Which of 11 iron-doped crystals gives a substitution energy of 2.8 eV? We accept results within 0.1 eV. Calculations use PBE+D3(BJ) in GPAW 26.7.0, one candidate at a time. We already have distances to the site's neighbours for all candidates from earlier calculations. They are listed below.

| candidate | crystal structure | defect | mean distance to neighbours (Å) |
|---|---|---|---|
| WMoSe4 | P-6m2 | Fe-doped, −1.6% biaxial strain in the (0001) plane, cell of 24 atoms | 2.4458 |
| Ga3InTe4 | P3m1 | Fe-doped, cell of 32 atoms | 2.5586 |
| Ga8Se5S3 | P3m1 | Fe-doped, cell of 48 atoms | 2.3974 |
| WMoTeS3 | P3m1 | Fe-doped, cell of 24 atoms | 2.4902 |
| Ga3InSe4 | P3m1 | Fe-doped, cell of 32 atoms | 2.3907 |
| W2Mo2Se5S3 | P3m1 | Fe-doped, cell of 36 atoms | 2.3760 |
| NbWSe2S2 | P3m1 | Fe-doped, cell of 24 atoms | 2.4107 |
| Ga3Te2Se | C2/m | Fe-doped, cell of 36 atoms | 2.4822 |
| MoS2 | P6_3/mmc | Fe-doped, cell of 24 atoms | 2.3283 |
| Mo2SeS3 | P-6m2 | Fe-doped, cell of 36 atoms | 2.3696 |
| Mo4Te3Se2S3 | P3m1 | Fe-doped, cell of 36 atoms | 2.5233 |

We pick candidates using earlier results for iron-doped crystals. In that group, a larger distance to the site's neighbours mostly means a lower substitution energy. For Fe-doped Ga8Se5S3, the first candidate, we get 1.9 eV. The value falls short. Fe-doped Mo2SeS3 has a smaller distance to the site's neighbours, namely 2.3696 Å. We calculate it and get 2.5 eV. Since the value is too low, we look for a smaller distance to the site's neighbours. Fe-doped MoS2 has 2.3283 Å. It gives 2.8 eV. This crystal matches the target within the tolerance. The search is done.